Finding the strain along a shortest lattice vector under uniaxial stress that gives Bi3SbTe6 (single layer) a target electron affinity

We want the electron affinity of Bi3SbTe6 (single layer) to come to 4.34 eV, give or take 0.01 eV, and we look for the strain along a shortest lattice vector under uniaxial stress that does this. Each run is an HSE06@PBE calculation in GPAW. Keep in mind that the structures were not relaxed with the same method: the relaxation was done with r2SCAN. The available settings are 0, +0.5, +1 and +2 %, and no others can be used for a run.

Our first calculation is at +2 %. It gives 4.41 eV. With the first run at one end of the range giving too high a value, the search can only continue toward the other end. The next step is +1 %, which yields 4.34 eV. Since this lies within the tolerance, we stop here.